# Surface energy of films that contain silicon: search for a set value

Target: a surface energy of 1.96 J/m² within 0.07 J/m². Candidates: 12 films that contain silicon. Calculations: PBEsol, GPAW 26.7.0, one at a time. For each candidate, the mean nearest-neighbour distance is already available from earlier calculations:

\begin{tabular}{lrrr}
\hline
candidate & crystal structure & film & mean nearest-neighbour distance (Å) \\
\hline
NiRuSiGe(001) & P2\_1 & 9.4 Å & 2.355 \\
W2MoSi6(100) & C2/m & 11.7 Å & 2.552 \\
SiGe5C2(11-20) & P3m1 & 3.6 Å & 2.047 \\
Si3Ge4C(11-20) & P3m1 & 3.7 Å & 2.166 \\
Si2Ge2SnC(010) & Imm2 & 5.8 Å & 2.234 \\
NbWSi2Ge2(100) & C2/m & 12.2 Å & 2.603 \\
PdSi(010) & Pnma & 6.9 Å & 2.378 \\
NbWSi4(100) & Cmmm & 6.9 Å & 2.568 \\
TiSiC2(11-20) & P3m1 & 4.9 Å & 1.871 \\
TiSiO4(010) & Cmmm & 15.7 Å & 1.824 \\
LaNbSi2O8(100) & I-4m2 & 3.4 Å & 1.732 \\
TiSi(100) & Cmmm & 14.5 Å & 2.613 \\
\hline
\end{tabular}

Trend for films that contain silicon from earlier results: larger mean nearest-neighbour distance, mostly higher surface energy. The candidates are chosen accordingly.

For NbWSi4(100), the first candidate, the surface energy is 2.41 J/m². Too high, so a crystal with a smaller mean nearest-neighbour distance is next: NiRuSiGe(001), with mean nearest-neighbour distance 2.355 Å. It gives 1.90 J/m². This meets the target of 1.96 J/m², so the search ends with this crystal.